## Searching films that contain oxygen for a chosen ionisation energy

We looked among 10 films that contain oxygen for one whose ionisation energy came to 6.0 eV, within 0.2 eV, calculating one candidate after another with optB88-vdW in CP2K 2026.2. The calculations started from structures that had already been relaxed with PBE. Previous calculations supplied the starting point, namely the band gap of each candidate, listed here.

| candidate | crystal structure | film | band gap (eV) |
|---|---|---|---|
| ZrHfO4(100) | I-4m2 | 8.0 Å | 4.0 |
| In2Ge2O7(110) | C2/m | 16.0 Å | 1.4 |
| TiWO4(001) | P2_1/c | 5.0 Å | 0.4 |
| BaSrO2(110) | P4/mmm | 13.6 Å | 1.9 |
| TiGe2O6(001) | C2 | 17.6 Å | 3.9 |
| Ta2O5(010) | Cmmm | 13.1 Å | 1.0 |
| Cu3AuSO(11-20) | R3m | 9.8 Å | 0.8 |
| SiGeO4(001) | P2_1 | 14.3 Å | 2.6 |
| Na6PbO5(100) | I4mm | 7.8 Å | 0.1 |
| GeO2(001) | – | 9 Å, O at the surface | 0.5 |

For films that contain oxygen, earlier results suggested that a larger band gap usually meant a higher ionisation energy, so the search followed that lead. The first candidate was TiWO4(001), with an ionisation energy of 5.2 eV. Too low, and the search moved to a larger band gap, choosing Ta2O5(010) (1.0 eV), which gave 5.9 eV. The match was close enough to 6.0 eV, and the search among the crystals ended with this one.